### The biaxial strain in the (100) plane at which SiGe3 (P-4m2) reaches a target maximum zone-centre phonon frequency without LO shift

We want to find the biaxial strain in the (100) plane at which the maximum zone-centre phonon frequency without LO shift of SiGe3 (P-4m2) reaches 390.5 cm⁻¹, within 0.9 cm⁻¹. We answer this with calculations using rVV10 in the unnamed code. Only the following settings are possible for the runs: -3, -2, -1 and 0 %.

At 0 %, the first run gives 376.3 cm⁻¹.
The search started at one end of the range, and the result was too low. That leaves only the settings on one side. I chose -2 % for the next run. The result was 390.8 cm⁻¹.
That is close enough to the target of 390.5 cm⁻¹. The search stops here.
If we interpolate between the runs, the value would be exactly 390.5 cm⁻¹ at about -1.96 %.